The target is a density of 17.31 g/cm³ for AlPt3 (Cu3Au type), within 0.02 g/cm³, and the setting to find is the strain along [110] under uniaxial stress. The runs used PBEsol in VASP. The setup allows runs at -1.5, 0, +1.5 and +3 % and at no other settings.

The first run, at +1.5 %, gives 17.40 g/cm³.

The value so far is too high. Since stretching a crystal usually lowers its density, the next run was +3 %, which gave 17.31 g/cm³. So the setting is +3 %: it gives 17.31 g/cm³, close enough to 17.31 g/cm³.